The band gap of Ba2SrSi6N2O12 (P3) is to be brought to 8.340 eV, within 0.020 eV, by choosing the pressure. The calculations use GPAW with GLLB-SC. The crystal structures had been relaxed beforehand with r2SCAN. Calculations can be done at 0, 3, 6 and 12 GPa and at no other setting.

Starting at 6 GPa, the result is 8.429 eV.
This is too high, and one run does not show which way to go, so a second run is made at 3 GPa. It gives 8.336 eV.
This is within the tolerance, and the search ends.
Between the runs, an interpolation gives about 3.13 GPa as the setting for exactly 8.340 eV.